# Locating the thickness of a film with (110) faces that yields a desired density of states near the Fermi level for NbNiSi (half-Heusler)

Using VASP with LDA, we search for the thickness of a film with (110) faces that brings the density of states near the Fermi level of NbNiSi (half-Heusler) to 0.57 states/eV per atom within 0.04 states/eV per atom. Runs can be carried out only at 3.9, 5.9, 7.9 and 9.8 Å, with no intermediate settings.

Starting from 9.8 Å, the calculation gives 0.43 states/eV per atom. The opening run at the edge of the range produced a value that is too low. With one side excluded, the search continues at 7.9 Å, which yields 0.44 states/eV per atom. The step was too small, though correctly directed. The next run, at 5.9 Å, gives 0.59 states/eV per atom. This lies within the tolerance, and the search ends after three runs.

Below, the runs appear in the order in which they were made.

```
thickness (Å)	DOS within 0.2 eV of the Fermi level (states/eV per atom)
9.8	0.43
7.9	0.44
5.9	0.59
```